Screening crystals of space group Pmm2 by mean nearest-neighbour distance

Which of 13 crystals of space group Pmm2 attains a mean nearest-neighbour distance of 2.6197 Å, within a tolerance of 0.0090 Å? Candidates are calculated in turn, at the PET-OMat-S level in UPET.

The following table lists the known mean atomic mass of all candidates.

| candidate | mean atomic mass (u) |
|---|---|
| BaNiTeS | 89 |
| Co5Ni3Si2Ge2 | 56 |
| MnNi4Pt2Ru | 98 |
| ZnFeNiAg | 72 |
| ZrNb3Si4 | 60 |
| CuAuPtRu | 139 |
| HfTi2TaSi4 | 71 |
| Nb2CuIr | 110 |
| Cu5AgPtRu | 90 |
| ZrHf2TiSi4 | 76 |
| Ge4Te2SeS | 82 |
| Ge5Pb3 | 123 |
| Fe3Ni5 | 58 |

In earlier results for crystals of space group Pmm2, the mean atomic masses and mean nearest-neighbour distances have mostly risen together, a higher mean atomic mass usually meaning a larger mean nearest-neighbour distance. The selection follows this pattern.

For ZrHf2TiSi4, the first crystal calculated, the mean nearest-neighbour distance is 2.6752 Å.

To lower the result, a candidate with a lower mean atomic mass is needed, and ZrNb3Si4 (60 u) is calculated next, giving 2.6213 Å.

This crystal therefore meets the requirement, and the search is complete.